Goal for GaP (zinc blende): find the thickness of a film with (110) faces at which its ionisation energy reaches 6.025 eV, within 0.010 eV. We calculate this with HSE06@PBE in GPAW. All geometries had been relaxed with PBEsol before this step. The available settings are limited to 3.8, 5.8, 7.7 and 9.6 Å, and the answer must be sought among these.

Run 1 at 5.8 Å gives 5.809 eV. Below target. A second run at 7.7 Å should show the direction. It gives 5.799 eV.

Wrong direction. We switched to 3.8 Å on the other side and got 6.032 eV. Close enough to 6.025 eV, so we're done.